The question is which biaxial strain in the (001) plane brings the density of SiGe (zinc blende) to 4.004 g/cm³, within 0.006 g/cm³. Each run uses LDA in SIESTA 5.4.2. Available settings for runs: -2.4, -1.6, -0.8 and 0 %, and none in between.

A first calculation at 0 % yields 3.960 g/cm³. So far the result is too low, and stretching a crystal usually lowers its density. The search therefore moves to -1.6 %: 4.041 g/cm³.

A linear estimate from the last two runs puts the target near -0.87 %. The closest setting, -0.8 %, yields 4.000 g/cm³. The result lies within tolerance, and the search is complete after three runs.